Among 11 films with (10-10) faces, we want one whose ionisation energy comes to 4.555 eV, within 0.090 eV. The calculations use PBEsol in Quantum ESPRESSO, one candidate at a time. Before we start, it helps to look at the band gap of each candidate. These values come from earlier calculations:

```
candidate          crystal structure                    film  band gap (eV)
PtTe2(10-10)               CdI2 type                   3.5 Å          0.391
HgSe(10-10)                   P3_121                   9.8 Å          0.982
Rb2LiRhCl6(10-10)              P-3m1                  17.9 Å          1.627
GaSb(10-10)                        –  8 Å, Sb at the surface          0.480
ScGa2InO6(10-10)               P-3m1                  11.5 Å          1.888
SrCa2F6(10-10)                 P-3m1                   6.8 Å          6.059
Sc2AlN3(10-10)                 P-3m1                  10.7 Å          0.949
Al4As3N(10-10)                     –  14 Å, N at the surface          0.892
BaZnO2(10-10)                 P3_121                  17.0 Å          2.049
ScAl2GaO6(10-10)               P-3m1                   5.4 Å          2.261
Al5GaN6(10-10)                  P31m                  14.1 Å          2.957
```

To choose well, we use what earlier results show for films with (10-10) faces, namely that a larger band gap mostly comes with a higher ionisation energy.

We begin with SrCa2F6(10-10), and the result is 7.595 eV. Since the result is too high, the next candidate should have a smaller band gap. We take ScGa2InO6(10-10) (1.888 eV) and get 6.427 eV. Too high. So we look for a smaller band gap and choose GaSb(10-10), at 0.480 eV. Its result is 4.559 eV. We have found our crystal, so the search is finished.